## Controlling the mean nearest-neighbour distance of GaS (single layer) with the share of Ga replaced by In

The task is to find the share of Ga replaced by In that gives GaS (single layer) a mean nearest-neighbour distance of 2.39 Å within 0.01 Å. Each run is a SevenNet-0 calculation in SevenNet 0.13.0. Calculations can only be done at 0, 25, 50, 75 and 100 %.

I started at 100 %, which gives 2.55 Å. The first result, taken at the outermost setting, exceeded the target. The search can only move one way from there, so 50 % followed, giving 2.41 Å. The direction was right, but the step was too small. Going further to 25 % gives 2.39 Å. With this result inside the tolerance, the search is complete after three runs.